Pressure needed to reach a target density in YNbO4 (Cmmm)

We look for the pressure at which the density of YNbO4 (Cmmm) equals 5.12 g/cm³, allowing a tolerance of 0.02 g/cm³. The answer comes from calculations with MACE-MPA-0 in MACE. Keep in mind that runs exist only for 0, 3, 6 and 12 GPa, so the answer must be one of these settings.

Run one is made at 0 GPa. It gives 4.94 g/cm³.

Because pressure raises the density, a result that is too low tells us which side to search on. The next run uses 3 GPa and gives 5.04 g/cm³.

From the last two runs, a linear estimate places the target at roughly 5.4 GPa. The next run is at 6 GPa, the closest available setting, and yields 5.12 g/cm³.

This is within the tolerance, so the search ends here.

The following table gathers the runs from the text above, kept in the order in which they were done.

```
pressure (GPa)	density (g/cm³)
0	4.94
3	5.04
6	5.12
```